### Screening point defects in crystals that contain aluminium for a chosen maximum gap near the Fermi level

Among 8 point defects in crystals that contain aluminium, we look for a maximum gap near the Fermi level of 0.508 eV within 0.070 eV. Candidates are run one after another, with rVV10 in the unnamed plane-wave code.

The table lists the change in volume per atom of each candidate from earlier calculations.

<table>
<tr><th>candidate</th><th>crystal structure</th><th>defect</th><th>change in volume (%)</th></tr>
<tr><td>Al2SbP</td><td>P-4m2</td><td>Si-doped, cell of 32 atoms</td><td>-1.6</td></tr>
<tr><td>Al2GaTe3</td><td>C2/m</td><td>Cd-doped, cell of 36 atoms</td><td>0.2</td></tr>
<tr><td>AlGa7Se5S3</td><td>P3m1</td><td>In-doped, cell of 48 atoms</td><td>0.8</td></tr>
<tr><td>Al3Ga5Se4S4</td><td>P3m1</td><td>Te-doped, cell of 48 atoms</td><td>1.9</td></tr>
<tr><td>AlB6N7</td><td>R3</td><td>C-doped, cell of 56 atoms</td><td>1.0</td></tr>
<tr><td>Al4Se3S</td><td>P3m1</td><td>Sn-doped, cell of 32 atoms</td><td>0.8</td></tr>
<tr><td>LiAlO2</td><td>P4_12_12</td><td>Zn-doped, cell of 32 atoms</td><td>3.4</td></tr>
<tr><td>AlB5N6</td><td>Cm</td><td>Se-doped, cell of 36 atoms</td><td>3.9</td></tr>
</table>

Earlier results show a trend for point defects in crystals that contain aluminium. A larger change in volume per atom usually comes with a larger maximum gap near the Fermi level. We choose candidates with this in mind. We start with Sn-doped Al4Se3S, which gives 0.996 eV. Above target. Cd-doped Al2GaTe3 has a smaller change in volume per atom, 0.2 %, and gives 0.730 eV. Since the result is too high, the next candidate has a smaller change in volume per atom: Si-doped Al2SbP, at -1.6 %, giving 0.529 eV. This crystal fits, and the search is done after three runs.